The aim is to establish, by SevenNet-l3i5 calculations in SevenNet, the strain along [010] under uniaxial stress at which the maximum zone-centre phonon frequency without LO shift of GeSnO4 (Cmmm) equals 718.3 cm⁻¹ to within 4.0 cm⁻¹. The settings that can be calculated are -3, -1.5, 0, +1.5 and +3 %. Values in between cannot be run.

Starting at +1.5 %, the value obtained is 733.6 cm⁻¹. The result exceeds the target, but one run cannot show the trend. A second run at +3 % gives 719.5 cm⁻¹. That lies within tolerance, and no further runs are needed.